# Finding the strain along [001] under uniaxial stress that gives ScS (rock salt) a target Drude plasma energy

Target: a Drude plasma energy of 6.679 eV ± 0.005 eV for ScS (rock salt). The setting varied is strain along [001] under uniaxial stress, and each run is an r2SCAN calculation in the unnamed plane-wave code. The available settings are limited to 0, +0.8, +1.6 and +2.4 %.

The first run, at +2.4 %, gives 6.605 eV. An undershoot at the very first run, which used the outermost setting, leaves a single direction open. Moving one step in that direction, to +0.8 %, gives 6.681 eV. The result falls within the tolerance, which completes the search.